### Finding the share of Pt replaced by Pd that gives PtSi2 (Pnnm) the lattice parameter a I want

To find the share of Pt replaced by Pd at which PtSi2 (Pnnm) has a lattice parameter a of 5.71 Å (within 0.01 Å), I ran a series of HSE06 calculations with the unnamed plane-wave code. Keep in mind that the available settings are limited to 0, 25, 50, 75 and 100 %.

A first calculation at 25 % comes out at 5.65 Å.

The value is below the target. With only one run there is no way to know which direction helps, so a second calculation at 75 % follows and yields 5.71 Å. That meets the target within the tolerance, so we can stop here.